Given 11 crystals that contain gallium, we look for one whose band gap equals 2.826 eV within 0.100 eV, calculating candidates one by one with PBE in GPAW 26.7.0. Structural relaxation was carried out separately, with PBEsol, prior to these calculations. For all candidates, the mean atomic mass is available beforehand:

```
candidate,mean atomic mass (u)
CeGa2Ni2 (I4/mmm),79.4
TiAl2GaO6 (R3),26.8
Al3Ga3Bi2N4 (Cm),63.7
Al2GaIn3N6 (Cm),46.0
ScGa3O6 (Cm),35.0
Al2GaSb3 (Cc),81.5
GaInN2 (R3m),53.1
V2Ga2CoRe3 (R3m),107.4
MgSc2Ga2CdO8 (Pm),35.3
GaIn2Sb2As (Imm2),103.0
AlGa2InO6 (P-3m1),37.7
```

Earlier results for crystals that contain gallium show that those with a higher mean atomic mass mostly have a smaller band gap. This guides the choice of the next candidate.

For Al2GaSb3, the first candidate, the calculation gives 0.962 eV. This is too low, so a crystal with a lower mean atomic mass is tried next: ScGa3O6, whose mean atomic mass is 35.0 u. It gives 2.836 eV. The result meets the target of 2.826 eV, so this is the crystal that was looked for.